### Finding the pressure that gives NiS (NiAs type) a chosen basal-plane product of resistivity and mean free path

Let's find the pressure at which the basal-plane product of resistivity and mean free path of NiS (NiAs type) hits 14.6 ×10⁻¹⁶ Ω m², within 0.1 ×10⁻¹⁶ Ω m². We use the unnamed code with r2SCAN for each run. The list of possible settings is short: 0, 5, 10 and 15 GPa. Nothing outside that list can be run.

A first run at 0 GPa gives 15.6 ×10⁻¹⁶ Ω m². Since the first run sat at one end of the range and its value was already too high, there is only one direction left to go. So we move to 5 GPa, which gives 15.5 ×10⁻¹⁶ Ω m². The direction was right, the step was too small. So we continue to 10 GPa and get 15.2 ×10⁻¹⁶ Ω m². We keep going in the same direction, to 15 GPa, since the last step didn't reach the target. The result is 14.7 ×10⁻¹⁶ Ω m². That falls within the tolerance, so we are done.

The table below lists every run from this section, in the order we ran them.

| pressure (GPa) | basal-plane product of resistivity and mean free path (×10⁻¹⁶ Ω m²) |
|---|---|
| 0 | 15.6 |
| 5 | 15.5 |
| 10 | 15.2 |
| 15 | 14.7 |